Using GPAW with PBEsol, the search determines the biaxial strain in its plane at which the mean nearest-neighbour distance of NbSnSe4 (single layer) equals 2.620 Å, within a tolerance of 0.001 Å. Calculations are limited to a fixed set of settings, namely 0, +1, +2 and +3 %.

A first calculation at 0 % yields 2.610 Å. The value obtained so far is too low. Because stretching a crystal usually moves its atoms apart, the search moves to +1 %, which gives 2.615 Å.

The linear estimate from the last two runs is about +2.0 %. Taking the nearest available setting, +2 %, the calculation gives 2.621 Å. With this, the target of 2.620 Å is met within the tolerance, and no further runs are needed.